Among 12 crystals that contain rhodium, we look for one with a density of 10.140 g/cm³ within 0.200 g/cm³, calculating the density with PBEsol in GPAW for one candidate at a time.

The mean atomic mass of each candidate is already known and appears in the following table.

```
candidate    structure  mean atomic mass (u)
Li4ZnRh2Pb         R3m                    63
MnRhS4          P2_1/c                    48
MnGaRh2        Heusler                    83
Co2RhMo           P3m1                    79
ZnCdRh4O8        F-43m                    51
Rh3Ir       Cu3Au type                   125
RhRu              R-3m                   102
CuRh              P3m1                    83
VRh6Sb          P4/mmm                    99
ZrRh         CsCl type                    97
LaYRh2As2         Imm2                    97
LiRh           WC type                    55
```

Among crystals that contain rhodium, a higher mean atomic mass mostly goes with a higher density, according to earlier results. The search uses this to pick the next candidate.

We begin with LiRh, which gives 6.952 g/cm³. To bring the result up, we take a crystal with a higher mean atomic mass, namely MnGaRh2 at 83 u. Its result is 10.220 g/cm³. With this value within the tolerance, the search has found its crystal after two runs.